I tried to determine the biaxial strain in the (010) plane at which Ni2PdPtSi4 (Pm) reaches a mean nearest-neighbour distance of 2.3672 Å, allowing a deviation of 0.0007 Å. All runs were done with PW91 in SIESTA. Only -1, 0, +1 and +2 % could be used as settings in my runs.

The first calculation was at 0 %, and the result was 2.3572 Å. The value so far was too low. Since stretching a crystal usually moves its atoms apart, I moved to +2 %, which gave 2.3669 Å. Since this lies within the tolerance, I took it as the final result and stopped.